Calculations with PBE in VASP 6.6.1 are made for one candidate at a time to find which of 11 films with (100) faces has a band gap of 2.0 eV to within 0.1 eV.

The candidates and their mean nearest-neighbour distances, as obtained in earlier calculations, are listed here.

| candidate | crystal structure | film | mean nearest-neighbour distance (Å) |
|---|---|---|---|
| NiPdSi2(100) | P2_1 | 9.1 Å | 2.37 |
| TiPtSiGe(100) | Pmn2_1 | 5.5 Å | 2.49 |
| AlIn4P5(100) | Imm2 | 8.3 Å | 2.48 |
| HfO2(100) | C2/m | 6.3 Å | 1.98 |
| MgTa2O6(100) | P4_2/mnm | 7.2 Å | 1.93 |
| GaAu(100) | Pnma | 9.3 Å | 2.63 |
| AlGa4P5(100) | I-4 | 8.7 Å | 2.38 |
| GeO2(100) | rutile | 9.0 Å | 1.87 |
| Fe2As(100) | P4/nmm | 9.2 Å | 2.42 |
| GaInP2(100) | Pmn2_1 | 4.0 Å | 2.36 |
| Zr3Sn2O10(100) | – | 9 Å, Sn at the surface | 2.09 |

The choice of candidates follows a trend seen earlier for films with (100) faces. Where the mean nearest-neighbour distance is larger, the band gap is mostly smaller.

First candidate: GaAu(100). Calculated band gap: 0.0 eV. Below target. The next candidate, Zr3Sn2O10(100), has a smaller mean nearest-neighbour distance of 2.09 Å and returns 0.6 eV. The result is too low. GeO2(100), with a smaller mean nearest-neighbour distance (1.87 Å), follows and gives 1.9 eV. That matches the target of 2.0 eV, so this crystal is the one sought. The search is complete after three runs.